Which biaxial strain in the (0001) plane gives AlInO3 (P6_3/mmc) an in-plane stress of -2.865 GPa, to within 0.500 GPa? r2SCAN runs in VASP 6.6.1 settle this. The accessible settings are limited to -1.5, -0.75, +0.75 and +1.5 %.

The first run, at +1.5 %, gives 4.833 GPa. So far the value is too high, and more stretching needs more tensile stress. Hence the next run uses +0.75 %. Result: 2.516 GPa.

The last two runs give a linear estimate of about -0.99 %. At -0.75 %, the nearest available setting, the result is -2.720 GPa. At -0.75 % the value is -2.720 GPa, which meets the target of -2.865 GPa. The search took three runs.